## Determination of the biaxial strain in the (001) plane at which CuAuPd4Sn2 (Pmmm) attains a specified density of states near the Fermi level

For CuAuPd4Sn2 (Pmmm), runs with r2SCAN in the unnamed code were used to locate the biaxial strain in the (001) plane that gives a density of states near the Fermi level of 0.464 states/eV per atom ± 0.004 states/eV per atom. Results exist for the settings -4.5, -3, -1.5 and 0 % only. Intermediate settings were not computed.

At 0 %, the initial calculation yields 0.550 states/eV per atom. A value that is too high at the outermost setting leaves only one direction open. This was the outcome of the first run, and the search continued with -3 %, which gave 0.490 states/eV per atom.

On a straight line through the last two results, the target lies at approximately -4.3 %. At -4.5 %, the closest available setting, the value is 0.463 states/eV per atom. This value lies within the tolerance of the target, and the search stops after three runs.